Target: a minimum direct gap of 1.044 eV ± 0.100 eV, among 16 crystals that contain titanium. Each minimum direct gap is calculated individually with PBEsol in VASP 6.6.1. Known values of mean nearest-neighbour distance from earlier calculations are collected here for all candidates.

```
candidate	structure	mean nearest-neighbour distance (Å)
ZrHf2TiO8	P-42m	1.99
HfTi3O8	C222	1.94
TiSn3O8	I-42m	1.97
TiCdP2	R3m	2.37
Mg2ZrTiO6	I4mm	1.92
Ba3ZrTi2O9	P4/mmm	2.16
SrTiO3	P2_1/m	1.95
HfTi3O8	Immm	1.96
ZrTiO4	P-4m2	1.99
Cs2TiF6	P-3m1	2.16
ZrHfTi2S8	Pm	2.46
Zr2HfTiO8	Cm	2.00
Zr2HfTiO8	R-3m	2.13
TiSO	P2_13	2.11
TiSn5N8	F-43m	2.07
Cs2TiAg2Te4	P4_2/mcm	2.93
```

Earlier results for crystals that contain titanium show that those with a larger mean nearest-neighbour distance mostly have a smaller minimum direct gap. This guides the choice of the next candidate.

The search begins with TiSO, whose minimum direct gap is 1.637 eV. Above the target, so the search turns to a larger mean nearest-neighbour distance. Ba3ZrTi2O9, at 2.16 Å, yields 1.927 eV. Ba3ZrTi2O9 goes against the rule of thumb: its result is further from the target, so other factors besides the mean nearest-neighbour distance matter. Since the value is too high, we choose ZrHfTi2S8, whose mean nearest-neighbour distance is larger at 2.46 Å. The result is 0.414 eV. A linear estimate from the last two results points to a mean nearest-neighbour distance near 2.34 Å. The closest remaining candidate is TiCdP2, at 2.37 Å, with a result of 1.003 eV. The search therefore ends here, with this crystal as the one sought.